Among 17 crystals of two elements, a crystal with a density of 5.3 g/cm³, within 0.3 g/cm³, was sought. Candidates were calculated one after another with PBE+D3(BJ) in VASP. The table below gave the known mean atomic mass of each candidate.

```
candidate  structure  mean atomic mass (u)
Ag2O           Pn-3m                  77.2
PbS        CsCl type                 119.6
CoSn          P6/mmm                  88.8
KF         rock salt                  29.0
Na2F            P3m1                  21.7
BiSe       rock salt                 144.0
MoTe2         Pmn2_1                 117.0
Si3N4           P6_3                  20.0
ZrO2        fluorite                  41.1
FeSi2         P4/mmm                  37.3
C4F             Cmmm                  13.4
LiSb2           R-3m                  83.5
TiAl       CsCl type                  37.4
HfSi2           Cmcm                  78.2
PbS             Cmcm                 119.6
TaN        rock salt                  97.5
Na2F             P-1                  21.7
```

Since earlier results for crystals of two elements had mostly paired a higher mean atomic mass with a higher density, this relation was used to pick the next candidate.

First, PbS (Cmcm) was calculated, giving 7.8 g/cm³. The value lay above the target. CoSn, with a lower mean atomic mass of 88.8 u, was calculated next and gave 8.9 g/cm³. With CoSn, the result went the wrong way despite the rule of thumb, which showed that the mean atomic mass alone did not settle the matter. The search was continued. A result that high called for a lower mean atomic mass. The next candidate, ZrO2, with a mean atomic mass of 41.1 u, gave 6.2 g/cm³. A result that high called for a lower mean atomic mass. The next candidate, FeSi2, with a mean atomic mass of 37.3 u, gave 5.1 g/cm³. The result matched the target of 5.3 g/cm³ within the tolerance, so this crystal was the one sought.